Search over biaxial strain in the (0001) plane for ZnCd2Te2Se (P3m1). Target volume per atom: 29.6 Å³ ± 0.1 Å³. Method Stillinger-Weber, program LAMMPS. Runs are possible only at -0.75, 0, +0.75 and +1.5 %.

Run 1: +0.75 %, result 30.2 Å³. As stretching a crystal usually gives it more volume, a value that is too high calls for a step toward 0 %. That run gives 29.9 Å³. The last two runs put the target at about -0.75 % on a straight line. The closest setting, -0.75 %, gives 29.6 Å³. This result is close enough to 29.6 Å³, and the search ends.